# Searching crystals with the zinc-blende structure for a target band gap

For 12 crystals with the zinc-blende structure, the question is which one has a band gap of 1.81 eV, give or take 0.10 eV. The band gap of each candidate is calculated in turn with r2SCAN+rVV10 in VASP. Before these calculations, the crystal structures had been relaxed with r2SCAN.

The following table lists the known mean atomic mass of each candidate.

| candidate | mean atomic mass (u) |
|---|---|
| ZnSe | 72.2 |
| BN | 12.4 |
| CdSe | 95.7 |
| SnC | 65.4 |
| ZnS | 48.7 |
| HgS | 116.3 |
| BP | 20.9 |
| HgSe | 139.8 |
| RhGe | 87.8 |
| TaC | 96.5 |
| MgSe | 51.6 |
| GaBi | 139.4 |

Within crystals with the zinc-blende structure, earlier results point to a smaller band gap for those with a higher mean atomic mass, in most cases. This serves as a guide in the search.

The search begins with ZnS, which gives 2.67 eV. Too high. The search turns to ZnSe, whose mean atomic mass of 72.2 u is higher, and finds 1.83 eV. The search ends here, since this crystal meets the target of 1.81 eV.